# Searching among crystals that contain aluminium for a crystal with a chosen electronic permittivity

Among 12 crystals that contain aluminium, the aim is to find a crystal with an electronic permittivity of 6.198, within 0.300. Each candidate is calculated in turn, using PBE in VASP. As a starting point, the workflow draws on earlier calculations of the band gap, listed here for every candidate.

| candidate | structure | band gap (eV) |
|---|---|---|
| AlIn2BO6 | R32 | 2.08 |
| ScAl2InN4 | R-3m | 1.49 |
| ZnAl2S4 | spinel | 2.49 |
| Al3InN4 | P3m1 | 1.32 |
| ScAlAs2 | P3m1 | 1.52 |
| K2LiAlF6 | Fm-3m | 7.46 |
| LaAlO3 | cubic perovskite | 3.49 |
| RbAlO2 | Pna2_1 | 3.74 |
| AlB5N6 | P31m | 5.16 |
| AlGaF6 | R-3 | 5.77 |
| YAlGaN3 | Imm2 | 1.37 |
| AlGa2P3 | Cmc2_1 | 1.62 |

Earlier results for crystals that contain aluminium indicate that a larger band gap mostly goes with a lower electronic permittivity, and the workflow uses this to choose among the candidates. For RbAlO2, the first crystal calculated, the electronic permittivity is 2.824. With the last result too low, YAlGaN3 is chosen next for its smaller band gap of 1.37 eV. Its calculation gives 8.408. A linear estimate based on the last two results points to a band gap of about 2.31 eV, so ZnAl2S4, whose band gap of 2.49 eV is nearest among those left, is calculated next. It gives 6.390. Since the result lies within the tolerance around the target of 6.198, this crystal is the one sought, and the search is complete.